## The minimum direct gap of crystals of three elements and the search for a match

There are 10 crystals of three elements to choose from. We want one with a minimum direct gap of 4.8 eV, give or take 0.1 eV. Each candidate is calculated in turn with HSE06@PBE in GPAW. The atom positions and cell shapes come from an earlier relaxation with LDA.

We already know the mean atomic mass of all candidates. Here it is.

```
candidate     structure  mean atomic mass (u)
Zn4WO7            F-43m                 46.45
CsKO       half-Heusler                 62.67
CsPbBr3            Pnma                115.96
SrClF            P4/nmm                 47.36
SiGeO4             P2_1                 27.45
LiGaO2           Pna2_1                 27.17
Mg5ZnO6           P-3m1                 23.57
CaClF            P4/nmm                 31.51
SiPbO4           Pmn2_1                 49.88
LaTaO4            P-4m2                 63.98
```

The choice follows a trend seen in earlier results for crystals of three elements. In these crystals, the minimum direct gap mostly falls as the mean atomic mass rises. A higher mean atomic mass usually means a smaller minimum direct gap.

We start with LiGaO2. The result is 5.3 eV.

The result is above the target. We turn to a crystal with a higher mean atomic mass: CaClF, at 31.51 u. Its result is 7.3 eV.

CaClF breaks the rule of thumb. Its result is further from the target. Other things besides the mean atomic mass matter. The search continues. To bring the value down, we need a higher mean atomic mass. CsKO has 62.67 u and gives 4.1 eV.

Fitting a straight line to the last two results gives a mean atomic mass of about 55.85 u. So SiPbO4 is next, at 49.88 u. Its result is 1.6 eV.

The result for SiPbO4 moved away from the target, against the rule of thumb. So the mean atomic mass is not all that counts. The search goes on. To bring the value up, we need a lower mean atomic mass. Zn4WO7 has 46.45 u and gives 4.8 eV.

This is the crystal the search was looking for.